### Searching among films that contain nitrogen for a target electron affinity

Among 11 films that contain nitrogen, we search for one with an electron affinity of 3.739 eV within 0.090 eV, calculating each candidate separately with HSE06@PBE in GPAW 26.7.0. All structures used here had first been relaxed with LDA. The table below lists the band gap of every candidate, taken from earlier calculations.

| candidate | crystal structure | film | band gap (eV) |
|---|---|---|---|
| ZnSiN2(11-20) | R3m | 7.6 Å | 2.57 |
| B2PN(11-20) | R3m | 8.6 Å | 1.09 |
| SiGeN2O(010) | Cc | 5.6 Å | 3.41 |
| TaNO(001) | P2_1/c | 7.6 Å | 3.15 |
| Si2N2O(010) | Cmc2_1 | 11.0 Å | 4.65 |
| BN(11-20) | wurtzite | 5.1 Å | 5.44 |
| AlGaInN3(001) | P2_1 | 14.6 Å | 2.94 |
| SiGeSnN4(010) | P2_1/m | 7.8 Å | 1.26 |
| B3PN2(100) | Imm2 | 4.1 Å | 0.81 |
| Os2P2NCl(010) | Pc | 5.6 Å | 0.70 |
| Si15P2N18(0001) | – | 7 Å, P at the surface | 2.78 |

For films that contain nitrogen, earlier results show that a larger band gap mostly goes with a smaller electron affinity, and the choice of candidates followed this trend. The first candidate is TaNO(001), and its electron affinity comes out as 4.483 eV. The result is above the target, so we choose a crystal with a larger band gap, namely Si2N2O(010) (4.65 eV). It gives 2.833 eV. A linear estimate from the last two results points to a band gap of about 3.83 eV. The closest remaining candidate is SiGeN2O(010), with 3.41 eV, which gives 3.797 eV. This is within the tolerance, and the search ended after three runs with this crystal.